Which of 14 crystals that contain antimony comes to an estimated Vickers hardness of 5.21 GPa, within 0.09 GPa, was determined through successive MACE-MPA-0 calculations in MACE 0.3.16, one candidate per run.

For each candidate, the formation energy had already been calculated. These values are as follows.

| candidate | formation energy (eV/atom) |
|---|---|
| GaIn3Sb4 (Pmm2) | −0.1257 |
| Al3SbP2 (P3m1) | −0.4164 |
| AlIn2Sb3 (P3m1) | −0.1198 |
| Al4SbAs2P (I-4) | −0.4132 |
| Ga3InSbAs2P (Pmm2) | −0.2753 |
| Al3SbAs2 (I-4m2) | −0.3530 |
| Al2GaSb2As (Imm2) | −0.2300 |
| AlIn3SbAsP2 (Cm) | −0.2406 |
| Al2Ga3InSb6 (P3m1) | −0.1484 |
| Al2In5Sb7 (R3m) | −0.1187 |
| Al2Ga4SbAs5 (P3m1) | −0.3474 |
| Ga2In2SbP3 (Amm2) | −0.2230 |
| Al3In2Sb4As (Imm2) | −0.1723 |
| Al4GaSb2As3 (I-4m2) | −0.3339 |

Among crystals that contain antimony, a higher formation energy has in earlier results mostly gone with a lower estimated Vickers hardness, which served as a guide in choosing the next candidate. The first candidate is Ga2In2SbP3, whose estimated Vickers hardness comes out as 4.18 GPa. The value being too low, the search turns to Al3SbAs2, which has a lower formation energy (−0.3530 eV/atom). Its calculated value is 4.46 GPa. As the value is below the target, Al3SbP2 is chosen next for its lower formation energy of −0.4164 eV/atom, and it gives 5.17 GPa. Its result meets the target of 5.21 GPa within the tolerance, which identifies it as the crystal sought.